Among 13 crystals of space group P-31c, we want one whose lattice parameter a is 5.340 Å, within 0.040 Å. The lattice parameter a is calculated for each candidate in turn, with PBE+U in VASP 6.6.1. We already have the mean atomic mass for all candidates, as shown in the table.

| candidate | mean atomic mass (u) |
|---|---|
| LiCdFeF6 | 32 |
| Li2Fe2B2O7 | 20 |
| SrMgFeF6 | 31 |
| ZnTlCoF6 | 49 |
| BaNaNiF6 | 37 |
| CrCuPtF6 | 47 |
| YFeTeO6 | 41 |
| BaLiFeF6 | 35 |
| Na2Fe2C2O7 | 23 |
| NdCoSeO6 | 42 |
| CaMgCoF6 | 26 |
| VAgHgF6 | 53 |
| FeAgPbF6 | 54 |

Within crystals of space group P-31c, the lattice parameter a is mostly larger when the mean atomic mass is higher, based on earlier results. We lean on that here.

Starting with Na2Fe2C2O7, we get a lattice parameter a of 5.009 Å. We fell short, so the next pick has a higher mean atomic mass. That is BaLiFeF6, with 35 u, giving 5.344 Å. This crystal fits the requirement, which wraps up the search after two runs.